# Which of the crystals that contain oxygen has the wanted effective electron mass

One of 13 crystals that contain oxygen is to be found whose effective electron mass is 0.56 mₑ, to within 0.03 mₑ. vdW-DF calculations in SIESTA treat one candidate at a time. The geometries come from a prior relaxation with r2SCAN.

From earlier calculations, the candidates have the following minimum direct gaps:

```
candidate  structure  minimum direct gap (eV)
AlInO3           R32                    3.027
ScInO3           R32                    3.319
BaHf2PbO6     P4/mmm                    3.832
KSrGeO3F       P-6m2                    2.898
ZrHfO4          R-3m                    3.703
GaInAg2O4       C2/m                    1.025
ScInO3           R3c                    3.006
KBaGeO3F       P-6m2                    2.964
LaScAl2O6       Imm2                    3.693
GaInCu2O4       C2/m                    0.884
HfSnO4          R-3m                    2.889
KCdGeO3F       P-6m2                    1.085
Li2GaInO4       C2/m                    3.288
```

The choice uses a trend from earlier results for crystals that contain oxygen: where the minimum direct gap is larger, the effective electron mass is mostly larger.

The first candidate is GaInCu2O4. Its effective electron mass comes out as 0.43 mₑ. The result is below the target. A larger minimum direct gap is needed, so KCdGeO3F (1.085 eV) comes next and gives 0.31 mₑ. KCdGeO3F moved the result away from the target, against the rule of thumb. So minimum direct gap is not all that counts. The search continues. Since the value is too low, the next candidate has a larger minimum direct gap: KSrGeO3F, with 2.898 eV. Result: 0.57 mₑ. This is the crystal sought, and the search stops here after three runs.